# Crystals of space group Fm-3m screened for a target transverse speed of sound

Using MACE 0.3.16 with MACE-MPA-0, the transverse speed of sound was computed candidate by candidate to find which of 14 crystals of space group Fm-3m comes to 4.5 km/s within 0.1 km/s.

Below, the candidates are listed together with their mean atomic mass, which is known beforehand.

```
candidate  mean atomic mass (u)
Cs2NbSbO6                    58
Ta3Nb                       159
Sr2SnPbO6                    60
Ni7Pd                        65
Ba2HfNbO6                    64
Sr6SnPbO2                    88
CaLaTi2O6                    37
Ba2AlOsS6                    68
Ca2AlSbO6                    32
Ni8CN                        50
BaSrTi2O6                    42
La2AlFeO6                    46
Ba2RuBiO6                    68
Cs2PtH6                      52
```

The choice of candidates was guided by earlier results for crystals of space group Fm-3m, in which those with a higher mean atomic mass mostly show a lower transverse speed of sound.

First in line is Ba2HfNbO6, yielding 3.3 km/s. Since the value falls short, a candidate with a lower mean atomic mass comes next. That is Ca2AlSbO6 (32 u), which gives 4.6 km/s. Because this result lies within the tolerance, this crystal is the one sought, identified after two runs.